The question here is which of 8 point defects in crystals that contain sulfur has a defect formation energy of 1.5 eV, within 0.2 eV. The defect formation energy is calculated with PBE in GPAW, for one candidate at a time.

The table below gives the maximum shift of a host atom of every candidate, taken from earlier calculations.

```
candidate  crystal structure                                                                       defect  max. shift of a host atom (Å)
ReTeS                  F-43m                                             H interstitial, cell of 25 atoms                           0.08
CdPb2SeS2               P3m1                   Se-on-S antisite (next to 3 Cd and 3 Pb), cell of 24 atoms                           0.07
Hf3Se2S4                   –                      S-on-Se antisite (site 1 of 2), sheet, cell of 27 atoms                           0.02
Li2S                    Immm  Li-on-S antisite, +3.6% biaxial strain in the (110) plane, cell of 24 atoms                           0.19
NbS2                       –                                    S-on-Nb antisite, sheet, cell of 36 atoms                           0.30
W2MoS6                     –                             W vacancy (site 1 of 2), sheet, cell of 26 atoms                           0.08
NaLiS2                  P3m1                                   Li vacancy (site 2 of 4), cell of 47 atoms                           0.20
CdZnS2                 P-4m2                                           Cd-on-S antisite, cell of 32 atoms                           0.66
```

Earlier results for point defects in crystals that contain sulfur show that those with a larger maximum shift of a host atom mostly have a higher defect formation energy as well, and this guides the choice among the candidates.

Taking the Cd-on-S antisite in CdZnS2 as the first candidate, we obtain a defect formation energy of 3.9 eV.

As the last result is too high, we move to the Li vacancy in NaLiS2, whose maximum shift of a host atom is smaller at 0.20 Å, and obtain 2.2 eV.

Since the result exceeds the target, we turn to a smaller maximum shift of a host atom and take the Li-on-S antisite in Li2S, with 0.19 Å, which gives 2.3 eV.

The result for the Li-on-S antisite in Li2S has moved away from the target, against the rule of thumb, so the maximum shift of a host atom cannot be all that counts. The search nevertheless goes on. Since the result exceeds the target, we turn to a smaller maximum shift of a host atom and take the H interstitial in ReTeS, with 0.08 Å, which gives 1.4 eV.

This is the crystal that was sought, and the search ends here.